**Search for the strain along [001] under uniaxial stress that gives Sb4Se3S3 (Pmc2_1) a target volume per atom**

At which strain along [001] under uniaxial stress does the volume per atom of Sb4Se3S3 (Pmc2_1) come to 25.88 Å³, within 0.03 Å³? Calculations with MACE-MPA-0+D3(BJ), run in MACE, are used to answer this. No settings other than 0, +1.2, +2.4 and +3.6 % are available for runs.

The search begins at 0 %, which gives 25.48 Å³. So far the result is too low. It is known that stretching a crystal usually gives it more volume. The next setting was therefore +1.2 %, which gave 25.68 Å³.

A straight line through the two latest results meets the target at about +2.4 %. The setting +2.4 % is taken as nearest and gives 25.88 Å³. This is close enough to the target. The search was completed in three runs.